I want to find the pressure at which MnHgSeS (P3m1) has a volume per atom of 25.86 Å³, within 0.05 Å³. For this I use PET-OMat-S in UPET 0.3.1. Keep in mind that the only settings I am able to compute are 0, 0.5, 1 and 2 GPa.

Starting at 0.5 GPa, I find 26.10 Å³. So far the result is too high, and I know that pressure lowers the volume per atom. That points me to 2 GPa. It gives 25.38 Å³. The linear estimate from the last two runs is about 1.00 GPa. The nearest setting I can use is 1 GPa, and there I obtain 25.85 Å³. This is close enough to the target of 25.86 Å³, and the search ends after three runs.